We look for the biaxial strain in the (110) plane that brings the net spin moment per atom of TiCo3 (Cu3Au type) to 0.113 μB. A deviation of 0.004 μB is allowed. The method is PBEsol, in the unnamed code. Runs are possible only at -3, -1.5, 0, +1.5 and +3 %.

The calculation at 0 % comes first. It gives 0.578 μB. Too high, and one run gives no direction. A second run follows at +3 %. It gives 0.684 μB. The last step made things worse. So the next setting is −1.5 %, on the opposite side. There we get 0.122 μB. The last step went the right way, but not far enough. The next run is at −3 %, further on. It gives 0.113 μB. The result is close enough to 0.113 μB. The search ends after four runs.